To find at which share of Pb replaced by Sn the lattice parameter a of Pb4SeS3 (Pm-3m) comes to 6.030 Å, within 0.008 Å, we ran calculations with PET-MAD-S 1.6 in UPET 0.3.1. Runs are possible at 0, 25, 50, 75 and 100 % and at no other setting.

A first run at 100 % gives 5.882 Å. The starting setting sat at the edge of what is available, and the value it produced is too low. That leaves only settings on one side. Running 75 % next gives 5.924 Å. The last step went the right way but not far enough, so the next run is at 50 %, further on. It gives 5.964 Å. A linear estimate from the last two runs puts the target at about 9 %. We run the nearest available setting, 0 %, and get 6.034 Å. This meets the tolerance, and no further runs are needed.